The aim is to find the pressure at which the volume per atom of W4MoC5 (Cm) reaches 10.320 Å³, within 0.020 Å³. Calculations with r2SCAN in VASP 6.6.1 are used to answer this. Only the settings 0, 5, 10 and 20 GPa were available for the runs.

At 0 GPa, the first calculation gives a value of 10.446 Å³. At this point the result is too high. It is known that pressure lowers the volume per atom. This points the search toward 10 GPa, where the value is 10.197 Å³. A linear estimate from the last two results places the target near 5.1 GPa, so the next run is at 5 GPa, the closest available setting. It yields 10.318 Å³. That value is close enough to the target of 10.320 Å³, and no further runs are needed.